## Tuning the lattice parameter a of SrSe (rock salt) through the share of Se replaced by S

For SrSe (rock salt), the share of Se replaced by S is varied until the lattice parameter a reaches 6.2229 Å within 0.0100 Å. Each run is an r2SCAN calculation in VASP. No values are stored for settings other than 0, 25, 50, 75 and 100 %.

The first run, at 100 %, gives 6.0467 Å. A first run at the edge of the range gave a value that was too low. Because settings remain on one side only, 75 % is tried next. It gives 6.1071 Å. By a linear estimate from the last two runs, the target lies at about 27 %. Running at 25 %, the nearest available setting, gives 6.2223 Å. With the target of 6.2229 Å met within the tolerance, the search ends.